Let's search 9 crystals with the wurtzite structure for one whose volume per atom comes to 19.2 Å³, within 0.5 Å³, calculating one candidate at a time with revPBE+D3(BJ) in VASP. Already known for each candidate is its mean atomic mass, shown below.

```
candidate  mean atomic mass (u)
SiC                       20.05
BP                        20.89
TiH                       24.44
CdSe                      95.69
BN                        12.41
GaP                       50.35
ZnS                       48.72
GaAs                      72.32
AlN                       20.49
```

Because earlier results for crystals with the wurtzite structure show a higher mean atomic mass mostly paired with a larger volume per atom, the mean atomic mass guides which candidate to try. First up is GaAs, at 22.6 Å³. The result exceeds the target, and the search turns to a lower mean atomic mass. The choice is GaP, at 50.35 u, which yields 19.9 Å³. A straight line through the last two results puts the target at a mean atomic mass of about 44.65 u. Of the candidates left, ZnS is nearest, at 48.72 u, and gives 19.2 Å³. This is the crystal that meets 19.2 Å³, and we stop.